### The mean nearest-neighbour distance of crystals of space group R-3m: finding a suitable crystal

Among 10 crystals of space group R-3m, we seek one whose mean nearest-neighbour distance is 3.0798 Å, to within 0.0300 Å. Each candidate is calculated in turn with PET-MAD-S 1.6+D3(BJ), using UPET. The table below gives the mean atomic mass of every candidate, which is known beforehand.

| candidate | mean atomic mass (u) |
|---|---|
| LiAsBr4 | 67 |
| NaPF4 | 22 |
| SrCaF4 | 34 |
| Al4C3 | 21 |
| AgBiF4 | 65 |
| SnS2 | 61 |
| AgGaS2 | 60 |
| BaSr3F8 | 46 |
| Bi2TeI | 168 |
| NaLuS2 | 66 |

Among crystals of space group R-3m, a higher mean atomic mass has mostly gone together with a larger mean nearest-neighbour distance in earlier results. We use this tendency to choose among the candidates.

The first calculation, for LiAsBr4, yields a mean nearest-neighbour distance of 2.7208 Å. The result falls short of the target. We therefore turn to Bi2TeI, whose mean atomic mass is higher at 168 u, and obtain 3.0943 Å. This crystal is therefore the one sought, and the search ends here.